## Crystals of space group P4/mmm: screening by elastic constant C33

The aim is to find, among 10 crystals of space group P4/mmm, one with an elastic constant C33 of 165 GPa (tolerance 20 GPa). Candidates are calculated one by one using PBEsol in CP2K. Previous calculations supply the formation energy of each candidate, shown in the table that follows.

| candidate | formation energy (eV/atom) |
|---|---|
| TaNbC2 | -0.6906 |
| NiIrSi4 | -0.4834 |
| GeSnTeSe | -0.2046 |
| InAlN2 | -0.3486 |
| ScAlN2 | -1.6257 |
| TaCo2Ir | -0.3871 |
| TaPbNO2 | -1.7390 |
| GeSnS2 | -0.3592 |
| HfTiC2 | -0.9645 |
| Sn2SN | 0.3057 |

For crystals of space group P4/mmm, earlier results link a higher formation energy to a lower elastic constant C33 in most cases, so candidates were chosen with this in mind.

The first candidate is TaCo2Ir, with an elastic constant C33 of 444 GPa. Too high. Moving to a higher formation energy, the search takes Sn2SN, at 0.3057 eV/atom, which returns 132 GPa. As the result falls short of the target, the next candidate has a lower formation energy. InAlN2 (-0.3486 eV/atom) yields 334 GPa. The value is above the target, so GeSnTeSe is chosen for its higher formation energy of -0.2046 eV/atom. Its result is 152 GPa. The result lies within the tolerance, which makes this the crystal being looked for.